Task: among 9 crystals of four elements, find one with a volume per atom of 23.66 Å³ to within 0.50 Å³. Candidates are calculated one after another with PW91 in VASP.

We already have the mean atomic mass for all candidates, listed here:

| candidate | mean atomic mass (u) |
|---|---|
| MgSnB2O6 (R-3) | 26 |
| GaCuSeS (I2_12_12_1) | 61 |
| Zr2TaNbN4 (P-6m2) | 64 |
| GaAuSeS (I2_12_12_1) | 94 |
| GaAgSeS (I2_12_12_1) | 72 |
| K2YAuCl6 (Fm-3m) | 58 |
| ZrSiGe2O8 (Pmmm) | 33 |
| Y2TiPbO6 (R32) | 53 |
| Ba3SrTa2O9 (P-3m1) | 67 |

In earlier results for crystals of four elements, those with a higher mean atomic mass mostly showed a larger volume per atom. So we lean on the mean atomic mass when choosing.

Ba3SrTa2O9 goes first and gives 16.00 Å³.

Too low, so we chose GaAuSeS, with a higher mean atomic mass of 94 u. It gives 23.56 Å³.

That matches 23.66 Å³ within the tolerance, so this is our crystal.